For Al3AsP2 (Imm2), the aim is to find the strain along [001] under uniaxial stress at which the volume per atom comes to 21.335 Å³, within 0.010 Å³, using AM05 calculations in ABINIT. Only the settings -1, 0, +1 and +2 % were available for the runs.

First, +1 % is tried, giving 21.407 Å³.

It is known that stretching a crystal usually gives it more volume. With the present value too high, the next run therefore uses 0 %, which yields 21.336 Å³.

The tolerance is satisfied at this point, which concludes the search.